We search among 16 crystals of space group P3m1 that contain selenium for one with a maximum zone-centre phonon frequency without LO shift of 150 cm⁻¹ within 10 cm⁻¹, computing one candidate at a time with PET-OMat-S in UPET.

Earlier calculations give the bulk modulus for every candidate, as the following table shows.

```
candidate    bulk modulus (GPa)
Zn5HgTeSe5                 49.4
NiPdTeSe                  100.9
Cu6Te2SeS3                 70.3
MgHgTeSe                   37.4
ZnBeTeSe                   55.2
Zn4Te2SeS                  50.7
Mg2ZnCdSe4                 46.6
CdPbTeSe                   31.8
Zn6Te3Se2S                 48.7
MgCd2SeS2                  50.0
BeCdHgSe3                  48.9
Cd5HgTe4Se2                36.5
MgHg3Te2Se2                36.8
MgCd3Te2Se2                38.9
MgHgSe2                    43.3
Cd3Hg3Te5Se                34.1
```

Earlier results for crystals of space group P3m1 that contain selenium show that those with a higher bulk modulus mostly have a higher maximum zone-centre phonon frequency without LO shift. This guides the choice of the next candidate.

For MgHgSe2, the first candidate, we obtain a maximum zone-centre phonon frequency without LO shift of 257 cm⁻¹.

This is too high, so we take a crystal with a lower bulk modulus next: Cd3Hg3Te5Se, whose bulk modulus is 34.1 GPa. It gives 153 cm⁻¹.

This crystal is the one the search looks for, and the search ends after two runs.